# The biaxial strain in the (001) plane at which AlGa2P3 (I-4m2) reaches a target density

At which biaxial strain in the (001) plane does the density of AlGa2P3 (I-4m2) come to 3.340 g/cm³, within 0.005 g/cm³? I answered this with calculations using PBE in GPAW. Only -1.5, -0.75, 0, +0.75 and +1.5 % can be used as settings.

The first run, at −0.75 %, gives 3.417 g/cm³. The value so far is too high. Since stretching a crystal usually lowers its density, I moved to 0 %, which gave 3.390 g/cm³.

A straight line through the last two runs reaches the target at about +1.39 %. The nearest available setting is +1.5 %, which gives 3.337 g/cm³. That is close enough to the target of 3.340 g/cm³, and no further runs were needed.